Calculations with PET-MAD-S 1.6 in UPET were used to find at which pressure the lattice parameter c of Ga3AlAs4 (P3m1) came to 13.084 Å, within 0.010 Å. The calculations could be set up only at the following settings: 0, 1, 2, 3 and 4 GPa.

The first run, at 0 GPa, gave 13.208 Å. At this point the result was too high. It is known that pressure usually shortens the lattice parameters, so the search moved to 2 GPa. This gave 13.087 Å. This met the target within the tolerance. In all, two runs were made.